# Selecting from films that contain tungsten by density of states near the Fermi level

Our task is to find, among 12 films that contain tungsten, a crystal with a density of states near the Fermi level of 0.65 states/eV per atom, within 0.02 states/eV per atom. Each candidate is calculated in turn with PBEsol, using GPAW 26.7.0.

The following table summarises the mean nearest-neighbour distance for all candidates, as obtained in earlier calculations.

| candidate | crystal structure | film | mean nearest-neighbour distance (Å) |
|---|---|---|---|
| WMoN2(100) | Imm2 | 4.3 Å | 2.07 |
| W2MoSi6(100) | C2/m | 5.9 Å | 2.43 |
| VW2Si6(001) | Immm | 14.3 Å | 2.55 |
| TaWSi4(010) | Cmmm | 8.0 Å | 2.54 |
| Nb2WMo2(001) | C2/m | 8.2 Å | 2.61 |
| Co3W(0001) | P6_3/mmc | 8.1 Å | 2.43 |
| Al3Ir5W2(110) | – | 11 Å, W at the surface | 2.58 |
| WP2(010) | Cmc2_1 | 11.1 Å | 2.28 |
| Ti2WSi6(001) | C222 | 12.9 Å | 2.55 |
| NbWMo3C5(010) | – | 14 Å, Nb at the surface | 2.15 |
| Nb2W5(001) | C2/m | 10.5 Å | 2.65 |
| WMo(110) | Cmme | 9.0 Å | 2.58 |

Within films that contain tungsten, earlier results show that a higher density of states near the Fermi level is mostly found together with a larger mean nearest-neighbour distance, and we let this guide the choice.

For the first candidate, WP2(010), the density of states near the Fermi level comes to 0.38 states/eV per atom. To raise the result, a candidate with a larger mean nearest-neighbour distance is selected: VW2Si6(001) (2.55 Å), giving 0.48 states/eV per atom. As the last result is too low, we pick Nb2WMo2(001), whose mean nearest-neighbour distance of 2.61 Å is larger, and find 1.04 states/eV per atom. As the last result is too high, we pick Al3Ir5W2(110), whose mean nearest-neighbour distance of 2.58 Å is smaller, and find 0.66 states/eV per atom. This crystal thus meets the target of 0.65 states/eV per atom within the tolerance, and the search is complete after four runs.